The goal is the biaxial strain in its plane that brings the minimum direct gap of MoTe2 (single layer) to 0.919 eV, with a tolerance of 0.020 eV. The runs use LDA in VASP. Only the settings 0, +1, +2 and +4 % are available for runs.

A first run at 0 % returns 1.238 eV. Because the first run already sits at an extreme setting and its value is too high, the search can only move in one direction. The next run takes +2 % and yields 1.063 eV. A linear estimate from the last two runs puts the target near +3.6 %. We run at +4 %, the closest available setting, and obtain 0.913 eV. That is within the tolerance, which ends the search after three runs.